Finding a crystal with a chosen elastic constant C44 among crystals that contain oxygen

Here we search among crystals. There are 8 crystals that contain oxygen to choose from. We want an elastic constant C44 of 21 GPa (within 1 GPa). Each calculation uses CP2K with PBE+D3(BJ) and covers one candidate.

Before we start, here is the formation energy of each candidate, taken from earlier calculations.

```
candidate  structure  formation energy (eV/atom)
Ba3PbO         Pm-3m                       -1.45
SrCaGe2O6     P4/mmm                       -2.23
TlSbO2          P4mm                       -0.94
ZnO         wurtzite                       -1.43
Sr3PbO         Pm-3m                       -1.52
ZnSnO3           R32                       -1.46
LiSbO2          R-3m                       -1.26
KBiO2           R-3m                       -1.37
```

Among crystals that contain oxygen, a higher formation energy mostly goes with a lower elastic constant C44. This guides our choice. Our first calculation is for LiSbO2. It gives 31 GPa. Too high, so the next pick has a higher formation energy. That is TlSbO2, at -0.94 eV/atom, and it comes out at 21 GPa. This crystal is the one we were looking for.